Finding the biaxial strain in the (010) plane that gives Si2N2O (Cmc2_1) a chosen volume per atom

The task is to find the biaxial strain in the (010) plane at which Si2N2O (Cmc2_1) has a volume per atom of 12.1 Å³, within 0.1 Å³. The calculations use PBE+D4 in CP2K. The available settings are limited to 0, +1.2, +2.4 and +3.6 %.

At 0 %, the first calculation gives 11.8 Å³.

So far the value is too low. It is known that stretching a crystal usually gives it more volume. This points to +1.2 % as the next setting. The result is 12.1 Å³. This matches the target of 12.1 Å³ within the tolerance. The search stops here.